## Setting shear strain between [110] and [001] so that Ti4PdPt3Sn4 (P-43m) has the wanted mean nearest-neighbour distance

Which shear strain between [110] and [001] gives Ti4PdPt3Sn4 (P-43m) a mean nearest-neighbour distance of 2.6182 Å, within 0.0020 Å? Each run is an r2SCAN calculation in VASP. The available settings are 0, +2.25, +4.5 and +6.75 %, and no runs can be made at other values.

Starting at 0 %, the result is 2.6636 Å.

First run at an extreme setting: the value is too high. All remaining settings lie on one side of it. Next is +4.5 %, with a result of 2.6356 Å.

On a straight line through the last two runs, the target falls at about +7.3 %. The run at +6.75 %, closest to that, gives 2.6194 Å.

This meets the target within the tolerance, and no further runs are needed.